## The thickness of a film with (10-10) faces at which InP (wurtzite) reaches a given electron affinity

To find the thickness of a film with (10-10) faces at which InP (wurtzite) has an electron affinity of 4.00 eV (within 0.03 eV), calculations were run with r2SCAN using the unnamed code. The settings covered by the runs are 3.6, 7.1, 10.7 and 14.2 Å. No other settings can be checked with this data.

At 14.2 Å, the first calculation gives 4.07 eV. The first run used a setting at one end of the available range, and its value came out too high. Only settings on one side of it remain, so the next run uses 10.7 Å. It gives 3.99 eV. That lies close enough to the target of 4.00 eV, so no further runs are needed.